# Finding a set minimum direct gap among crystals of space group Amm2

Which of 13 crystals of space group Amm2 has a minimum direct gap of 2.4 eV, within 0.2 eV? Runs with PBE0@PBE in GPAW test one candidate at a time. The structures used here come from a relaxation with PBEsol. That step came first.

The candidates, with their known mean atomic mass:

| candidate | mean atomic mass (u) |
|---|---|
| TaPb2SbO6 | 81.31 |
| BaSi2PbO6 | 49.67 |
| MgCd3O4 | 53.19 |
| HfSn3O8 | 55.22 |
| SrCdS2O8 | 32.68 |
| Ba2ZrGeO6 | 53.45 |
| Mg7PbTe2Se6 | 69.15 |
| BaSrZr2O6 | 50.34 |
| Sr2ZrGeO6 | 43.51 |
| Ca2ZrGeO6 | 34.00 |
| CaHf2PbO6 | 70.03 |
| NaNbO3 | 32.78 |
| Al4As3P | 45.46 |

Earlier results for crystals of space group Amm2 show a trend. Those with a higher mean atomic mass mostly have a smaller minimum direct gap. This guides the choice of candidates.

1. The first candidate, NaNbO3, gives 5.5 eV.
2. The result is too high. Next is a crystal with a higher mean atomic mass: Mg7PbTe2Se6, with 69.15 u. It gives 3.3 eV.
3. This is too high. The next choice is TaPb2SbO6, whose mean atomic mass is higher, at 81.31 u. It gives 2.3 eV.

It meets the target of 2.4 eV within the tolerance. The search stops after three runs.